**Screening of films that contain strontium for a target electron affinity**

The search concerns which of 11 films that contain strontium has an electron affinity of 2.717 eV to within 0.100 eV. Candidates are evaluated one by one using PBEsol in GPAW. The following table lists the candidates together with their band gap, taken from earlier calculations.

```
candidate	crystal structure	film	band gap (eV)
SrCa3O4(010)	C2/m	6.9 Å	2.22
SrGaSiH(11-20)	P3m1	4.2 Å	0.54
SrCuO2(001)	Cmcm	7.8 Å	0.60
SrMoSnO6(11-20)	P312	10.7 Å	1.56
BaSrTiO4(100)	I4mm	5.9 Å	1.78
BaSr4O5(010)	Immm	5.2 Å	2.20
Sr2TiO4(001)	I4/mmm	18.8 Å	2.01
NaSrAs(10-10)	P-62m	20.2 Å	0.51
SrCaF4(11-20)	R-3m	4.0 Å	6.00
Sr2MgWO6(100)	I4/m	11.1 Å	1.87
SrCaH4(010)	Pmc2_1	13.9 Å	2.77
```

In previous results for films that contain strontium, the band gap and the electron affinity tend to move in opposite directions, so a larger band gap is taken to indicate a smaller electron affinity when candidates are selected.

Sr2MgWO6(100) is calculated first and gives 3.604 eV.

The result lies above the target, and the next candidate is therefore SrCa3O4(010), whose band gap is larger at 2.22 eV. A value of 1.338 eV is obtained.

Linear estimation based on the last two results indicates a band gap of roughly 2.01 eV. The candidate nearest to this, Sr2TiO4(001) at 2.01 eV, results in 2.087 eV.

The search was concluded without a match. Based on the results obtained and the selection rule applied, the sought crystal is expected to have a band gap between 1.87 eV and 2.01 eV, but no untried candidate falls within this interval. The closest result, 2.087 eV, was obtained for Sr2TiO4(001).